For Li2S (antifluorite), the aim is a mean nearest-neighbour distance of 2.476 Å, within 0.002 Å. The question is what biaxial strain in the (110) plane gets there, and PET-MAD-S 1.6 calculations in UPET 0.3.1 answer it. The calculations can only be run at a fixed set of settings: -1.5, 0, +1.5 and +3 %.

A first calculation is made at 0 %. It returns 2.463 Å. The result so far is too low, and physics points the way: stretching a crystal usually moves its atoms apart. Moving accordingly to +3 % gives 2.476 Å. That meets the target within the tolerance, so no further runs are needed.